Which of 11 crystals of two elements has a transverse speed of sound of 5.16 km/s within 0.10 km/s? Candidates calculated in turn with optPBE-vdW using VASP 6.6.1.

Candidates with their mean nearest-neighbour distance, as calculated before:

| candidate | mean nearest-neighbour distance (Å) |
|---|---|
| Ge3C (P-4m2) | 2.200 |
| CdO (rock salt) | 2.395 |
| PbO (rock salt) | 2.639 |
| Mn2Al (I4/mmm) | 2.423 |
| BaO (rock salt) | 2.788 |
| TiN (rock salt) | 2.130 |
| MnGa2 (P4/mmm) | 2.519 |
| SrO (rock salt) | 2.603 |
| CO (rock salt) | 2.006 |
| MnAl2 (P4/mmm) | 2.512 |
| VN (rock salt) | 2.066 |

Previous results for crystals of two elements: larger mean nearest-neighbour distance, mostly lower transverse speed of sound. Used to order the candidates.

1. First candidate: PbO. Transverse speed of sound: 1.95 km/s.
2. To bring the result up, VN is calculated next, with a smaller mean nearest-neighbour distance of 2.066 Å. It gives 5.12 km/s.

That meets the target of 5.16 km/s, so this crystal is the one looked for. Stopped after two runs.